A screen of single layers for a chosen electron affinity

Which of 12 single layers has an electron affinity of 5.56 eV, within 0.08 eV? Candidates were calculated one after another with r2SCAN+D3(BJ) in VASP 6.6.1.

For each candidate, the table below lists the band gap from earlier calculations.

<table>
<tr><th>candidate</th><th>band gap (eV)</th></tr>
<tr><td>CrGeTe3</td><td>0.688</td></tr>
<tr><td>MnS2</td><td>0.786</td></tr>
<tr><td>CdBr2</td><td>3.963</td></tr>
<tr><td>Hf2Sn2Se5S3</td><td>1.218</td></tr>
<tr><td>ZrPtSn2Se8</td><td>0.633</td></tr>
<tr><td>GeP</td><td>1.992</td></tr>
<tr><td>HfSn3S8</td><td>1.190</td></tr>
<tr><td>MgCdH4O4</td><td>3.211</td></tr>
<tr><td>HgI2</td><td>2.238</td></tr>
<tr><td>GeSnSe4</td><td>0.497</td></tr>
<tr><td>PdPt3S8</td><td>1.438</td></tr>
<tr><td>Bi2Sb4Te9</td><td>0.970</td></tr>
</table>

For single layers, earlier results indicate that the electron affinity is mostly smaller where the band gap is larger. This served as a guide in the search.

For CdBr2, the first candidate, the calculated electron affinity is 3.63 eV.

The result falls short of the target. Moving to a smaller band gap, we calculated HgI2 (2.238 eV) and obtained 4.19 eV.

Next, Bi2Sb4Te9 was chosen for its smaller band gap of 0.970 eV, since the previous value was too low. It yields 4.26 eV.

Being too low, the value calls for a smaller band gap. For GeSnSe4, with 0.497 eV, the result is 5.58 eV.

This crystal is therefore the one sought, and the search ended after four runs.